The aim is to find, among 11 crystals of three elements, one with a band gap of 0.8 eV, within 0.1 eV. Candidates are calculated one after the other with RPBE in GPAW 26.7.0. Before these calculations, all structures had been relaxed with PBEsol. The candidates and their known mean atomic masses:

| candidate | structure | mean atomic mass (u) |
|---|---|---|
| AlInO3 | R3c | 38 |
| CuRhO2 | R-3m | 50 |
| InIO3 | P6_3 | 58 |
| NiSbTe4 | P2/m | 115 |
| InAgBi | Imm2 | 144 |
| MgZnO2 | R-3m | 30 |
| NiPO3 | R3m | 28 |
| GeSnO4 | P-42_1m | 43 |
| Si3GeSn2 | Imm2 | 66 |
| TiSi3O8 | P2/m | 22 |
| BaMg2F6 | P-3m1 | 33 |

The choice of the next candidate follows a trend from earlier results for crystals of three elements: where the mean atomic mass is higher, the band gap is mostly smaller.

1. The calculation for BaMg2F6 comes first and yields 6.1 eV.
2. Too high. A crystal with a higher mean atomic mass is chosen, InAgBi (144 u), and gives 0.0 eV.
3. By a linear estimate, the target corresponds to a mean atomic mass of about 129 u. Among the remaining crystals, NiSbTe4 at 115 u is closest. It gives 0.0 eV.
4. This is too low, so the next candidate has a lower mean atomic mass: Si3GeSn2, with 66 u. It gives 0.3 eV.
5. Below target, so the next candidate is CuRhO2, with a lower mean atomic mass of 50 u. It gives 0.7 eV.

This crystal is the one sought, and the search stops after five runs.